Which of the crystals of space group Cmmm has the wanted density

We seek, among 11 crystals of space group Cmmm, one with a density of 2.875 g/cm³ (tolerance 0.200 g/cm³). Candidates are calculated one by one with PBE in VASP 6.6.1.

Known values of mean atomic mass for the candidates:

\begin{tabular}{lr}
\hline
candidate & mean atomic mass (u) \\
\hline
ZrIn2S2 & 77 \\
GaSbTe4 & 117 \\
Na3TiPb & 65 \\
Y & 89 \\
TaBiTe4 & 150 \\
BiN & 111 \\
NiGe & 66 \\
Al3Si2I & 44 \\
Sc2GeTe5 & 100 \\
MgSI & 61 \\
Al3B2P & 22 \\
\hline
\end{tabular}

Earlier results for crystals of space group Cmmm show that those with a higher mean atomic mass mostly have a higher density. This guides the choice.

First, GaSbTe4: 5.718 g/cm³.

The result is too high, so a crystal with a lower mean atomic mass comes next: NiGe, with a mean atomic mass of 66 u. It gives 8.248 g/cm³.

Contrary to the rule of thumb, NiGe took the result further from the target. The mean atomic mass alone does not decide the matter, and we go on. Since the value exceeds the target, we choose a lower mean atomic mass: Al3B2P (22 u), which gives 1.814 g/cm³.

A straight line through the last two results puts the target at a mean atomic mass of about 29 u. Of those left, Al3Si2I is nearest (44 u) and gives 2.520 g/cm³.

From the last two results, a straight line places the target at about 55 u in mean atomic mass. We take MgSI (61 u) and obtain 2.853 g/cm³.

Result: MgSI gives 2.853 g/cm³, which meets the target. Five runs were needed in all.